Consider 11 crystals of space group Imm2. Using PBEsol in the unnamed code, we calculate the effective hole mass candidate by candidate until one reaches 0.180 mₑ within 0.020 mₑ.

The minimum direct gap of every candidate is already known from earlier calculations, and the values are collected in the following table.

```
candidate    minimum direct gap (eV)
MgZnHgTe3                        0.7
Cd4HgTe5                         0.3
Al2Ga2InN5                       1.5
Mg2Zn2CdTe5                      1.4
Al2GaAsP2                        1.5
Sr2CdWO6                         3.0
Al2Ga2InAs5                      0.6
Si7Ge3                           0.3
Al2In3As5                        0.4
BaHf2PbO6                        3.9
Al2Ga2InP5                       1.3
```

Among crystals of space group Imm2, earlier results show that a larger minimum direct gap mostly goes with a larger effective hole mass. This trend helps us decide which candidate to try next.

1. We start with BaHf2PbO6, for which the calculation gives 1.159 mₑ.
2. The value lies above the target, so the next candidate should have a smaller minimum direct gap. We take Al2In3As5, with 0.4 eV, and obtain 0.082 mₑ.
3. Joining the last two results by a straight line, we expect the target near a minimum direct gap of 0.7 eV. The closest remaining candidate is MgZnHgTe3, at 0.7 eV, which yields 0.164 mₑ.

This crystal is therefore the one we were looking for.